# Picking one of the films with (11-20) faces by its ionisation energy

The goal is an ionisation energy of 4.939 eV, within 0.040 eV. The candidates are 12 films with (11-20) faces. We calculate them one after the other with PBE, using GPAW. The structures used here come from an earlier relaxation with PBEsol, which is another method. Earlier calculations provide one more number per candidate, the band gap. See the table.

| candidate | crystal structure | film | band gap (eV) |
|---|---|---|---|
| AlGaAsN(11-20) | R3m | 7.0 Å | 0.8 |
| Ga2AsP(11-20) | P3m1 | 3.9 Å | 1.9 |
| ScCuS2(11-20) | P3m1 | 5.6 Å | 0.9 |
| Ag2BrCl(11-20) | R-3m | 7.9 Å | 1.0 |
| HgS(11-20) | wurtzite | 4.2 Å | 1.5 |
| Zn2Cd2SeS3(11-20) | – | 8 Å, Se at the surface | 2.2 |
| Ga5In3Sb2N10(11-20) | – | 8 Å, Sb at the surface | 1.4 |
| BaAg2S2(11-20) | P-3m1 | 8.6 Å | 1.2 |
| MgGeSe3(11-20) | R3c | 6.6 Å | 1.2 |
| Cd2PI(11-20) | P3m1 | 6.5 Å | 1.5 |
| InBP2(11-20) | P3m1 | 7.2 Å | 0.6 |
| ZnHgSe2(11-20) | P3m1 | 8.3 Å | 1.3 |

This rule holds for films with (11-20) faces in earlier results: if the band gap is larger, the ionisation energy is mostly higher too. It guides the search. For InBP2(11-20), the first candidate, the ionisation energy is 4.818 eV. Too low. We move to a larger band gap and choose AlGaAsN(11-20), whose band gap is 0.8 eV. The result is 4.739 eV. The result for AlGaAsN(11-20) moved away from the target. This goes against the rule of thumb. So the band gap is not all that counts. We continue the search. Since the result is too low, a candidate with a larger band gap was selected, namely Ag2BrCl(11-20) (1.0 eV), which gives 5.603 eV. A straight line through the last two results reaches the target at a band gap of about 0.8 eV. The nearest remaining candidate is ScCuS2(11-20), with 0.9 eV. We get 4.911 eV. For ScCuS2(11-20) we get 4.911 eV. This is close enough to 4.939 eV, so we stop here.